# Gallium-doped crystals that contain germanium: screening for a target substitution energy

We search 8 gallium-doped crystals that contain germanium for one with a substitution energy of 0.302 eV, within 0.020 eV, and calculate the substitution energy with PET-OMat-S in UPET 0.3.1 for one candidate at a time.

The candidates and their changes in volume per atom, known from earlier calculations, appear in the table.

| candidate | crystal structure | defect | change in volume (%) |
|---|---|---|---|
| Cu2GeSe2S | Imm2 | Ga-doped, cell of 30 atoms | −0.42 |
| Si2Ge | P3m1 | Ga-doped, cell of 24 atoms | 0.86 |
| Si9GeC2 | Pm | Ga-doped, cell of 24 atoms | 1.13 |
| Ge5Sn | P3m1 | Ga-doped, cell of 24 atoms | −2.29 |
| SiGe3O8 | C2/m | Ga-doped, cell of 48 atoms | 1.91 |
| SiGe6C | P3m1 | Ga-doped, cell of 32 atoms | 0.57 |
| CeCu2Ge2 | I4/mmm | Ga-doped, cell of 25 atoms | 0.05 |
| TaGe2 | P6_222 | Ga-doped, cell of 27 atoms | −0.03 |

Earlier results for gallium-doped crystals that contain germanium show that those with a larger change in volume per atom mostly have a higher substitution energy, and this guides the choice.

Our first calculation, for Ga-doped Cu2GeSe2S, yields a substitution energy of −0.914 eV.

We are below the target and move to a larger change in volume per atom: Ga-doped SiGe6C, at 0.57 %, yields 0.335 eV.

The result is too high, so we move to a crystal with a smaller change in volume per atom: Ga-doped CeCu2Ge2, with 0.05 %. It gives 0.227 eV.

This report ends the search with no match. The results and the search rule narrow the change in volume per atom of the wanted crystal to a range from 0.05 % to 0.57 %. The candidates we have not yet tried all lie outside that range. Of the results we have, Ga-doped SiGe6C's 0.335 eV comes closest.